## Matching a target longitudinal speed of sound within a set of crystals of space group C2/m that contain nitrogen

Here we search among 10 crystals of space group C2/m that contain nitrogen for a crystal with a longitudinal speed of sound of 7.09 km/s, give or take 0.10 km/s. Each candidate is calculated separately with SevenNet-l3i5 in SevenNet. To guide the search, we use the mean atomic mass, which is already known for every candidate and is listed in the following table.

| candidate | mean atomic mass (u) |
|---|---|
| Sc4InN5 | 36.47 |
| Zr3CN2 | 52.28 |
| Sc6AlN7 | 28.20 |
| Hf4SiGeN8 | 66.20 |
| ZrTi2VN4 | 36.74 |
| YSc4AlN6 | 31.65 |
| Lu3In2N5 | 82.46 |
| HfNb2N3 | 67.72 |
| ScAlInN3 | 38.13 |
| Y6ScGaN8 | 47.51 |

We can let earlier results guide the search. Among crystals of space group C2/m that contain nitrogen, those with a higher mean atomic mass have mostly shown a lower longitudinal speed of sound.

The first candidate is HfNb2N3, and the calculation gives a longitudinal speed of sound of 6.17 km/s.

To bring the value up toward the target, we pick a crystal with a lower mean atomic mass, namely Y6ScGaN8 with 47.51 u. It yields 7.10 km/s.

So this is the crystal we were looking for, with a result close enough to 7.09 km/s. The search took two runs.